For HfGeO4 (P-42_1m), which biaxial strain in the (001) plane gives a density of 7.85 g/cm³, within 0.02 g/cm³? We answer this with calculations in VASP 6.6.1, using revTPSS. Only the settings -1.2, 0, +1.2 and +2.4 % are available for calculation.

A first calculation at +1.2 % yields 7.73 g/cm³. The value so far is too low. Since stretching a crystal usually lowers its density, the next setting to try is 0 %, which gives 7.85 g/cm³. Since this is close enough to 7.85 g/cm³, the search ends at this point.